The question here is at which strain along [110] under uniaxial stress the volume per atom of BaSrHf2O6 (P4/mmm) reaches 13.99 Å³, to within 0.01 Å³. We answer it with PET-OMAD-S calculations in UPET. The set of possible runs is fixed: -1.5, -1, -0.5 and 0 %.

At 0 %, the first value obtained is 14.03 Å³. The value so far is too high. Since stretching a crystal usually gives it more volume, the next run moves to −0.5 %, which gives 13.99 Å³. This meets the target of 13.99 Å³ within the tolerance, so no further runs are needed.